We want to find the pressure at which ZnAl2O4 (spinel) has an isotopically pure lattice thermal conductivity at 300 K of 26.03 W/(m K), give or take 0.50 W/(m K). To get there, we run PET-OMat-S in UPET. The runs are limited to 0, 3, 6 and 12 GPa, with nothing in between.

Starting at 0 GPa, we get 23.49 W/(m K). Too low on the first try, and that was at the end of the range, so there is nothing further in that direction. We go to 6 GPa, which comes out at 29.03 W/(m K).

If you draw a straight line through the last two points, it reaches the target near 2.8 GPa. So we go to 3 GPa, the closest available, and get 26.24 W/(m K). This is close enough to 26.03 W/(m K), within the tolerance, so the search is done after three runs.